## Finding the strain along [100] under uniaxial stress that gives Si4GeSn2C5 (Pm) a target uniaxial stress

The target here is a uniaxial stress of 4.5 GPa for Si4GeSn2C5 (Pm), accepted within 0.4 GPa. Runs at different values of the strain along [100] under uniaxial stress are calculated with PBEsol in GPAW until one meets it. Calculations are possible at -2.4, -1.2, +1.2 and +2.4 %. Settings in between these values are not covered.

At +1.2 %, the first calculation gives 2.3 GPa.

A result that is too low can be corrected with a known relation, namely that more stretching needs more tensile stress. Following it, the search continues at +2.4 %, which gives 4.6 GPa.

This value matches 4.5 GPa within the tolerance, which ends the search.